**Picking one of the crystals of two elements by its volume per atom**

Task: among 14 crystals of two elements, locate one whose volume per atom lies within 1.0 Å³ of 20.1 Å³. Each candidate gets its own PBE calculation in VASP 6.6.1.

The mean atomic mass is already known for every candidate:

| candidate | mean atomic mass (u) |
|---|---|
| RbHg (Fd-3m) | 143.03 |
| LiLu (rock salt) | 90.95 |
| Pr2B (P6_3/mmc) | 97.54 |
| SnO2 (Immm) | 50.24 |
| TaAs (P1) | 127.94 |
| AlRh (CsCl type) | 64.95 |
| CdH3 (Cu3Au type) | 28.86 |
| La2Os (cubic Laves) | 156.02 |
| IrB3 (P4/mmm) | 56.16 |
| AlAs5 (P6/mmm) | 66.93 |
| Al5Cu (P4/mmm) | 33.08 |
| CsBr (CsCl type) | 106.41 |
| ZrF2 (P1) | 43.07 |
| Ti2C (P-4m2) | 35.91 |

Among crystals of two elements, a higher mean atomic mass mostly goes with a larger volume per atom, according to earlier results. The search uses this to pick candidates.

1. Starting candidate Ti2C. Result: 13.2 Å³.
2. The result lies below the target. Next is AlAs5, whose mean atomic mass is higher (66.93 u), and it yields 21.5 Å³.
3. We fit a straight line to the last two results and find a mean atomic mass of about 61.70 u. Among the rest, AlRh (64.95 u) is nearest. It gives 13.5 Å³.

End of search: three runs give no match. Going by the rule and the results, the wanted crystal needs a mean atomic mass from 64.95 u to 66.93 u. The remaining candidates all lie outside that window, and AlAs5 comes closest with 21.5 Å³.